The aim was to find the biaxial strain in the (100) plane for which CrMoSi2 (P2_1) has a density of 6.56 g/cm³, to a tolerance of 0.01 g/cm³. Calculations were carried out with r2SCAN in VASP 6.6.1. Runs are available at -1.6, -0.8, 0, +0.8 and +1.6 % and at no other settings.

The first calculation, at -0.8 %, gave 6.49 g/cm³. It is known that stretching a crystal usually lowers its density. With the current value too low, the search moved to -1.6 %, where the result was 6.56 g/cm³. The result is within the tolerance, and no further runs were needed. In total the search took two runs.